Solving for pressure: the change in volume per atom of AgAsSe2 (R-3m)

The task: find the pressure at which AgAsSe2 (R-3m) has a change in volume per atom of -2.536 %, to within 0.090 %. We compute with r2SCAN in VASP. The set of possible settings consists of 0.5, 1, 1.5 and 2 GPa and nothing in between.

We start at 1.5 GPa and obtain -1.977 %. The value is too high. A single run cannot show the direction, so a second run at 0.5 GPa follows and gives -0.690 %. Through the last two results, a straight line hits the target near 1.93 GPa. At 2 GPa, the nearest setting we can use, we get -2.585 %. That is close enough to the target -2.536 %, and the search ends. It takes three runs in total.

All runs from the steps above appear below, in the order of calculation.

\begin{tabular}{lr}
\hline
pressure (GPa) & change in volume (\%) \\
\hline
1.5 & -1.977 \\
0.5 & -0.690 \\
2 & -2.585 \\
\hline
\end{tabular}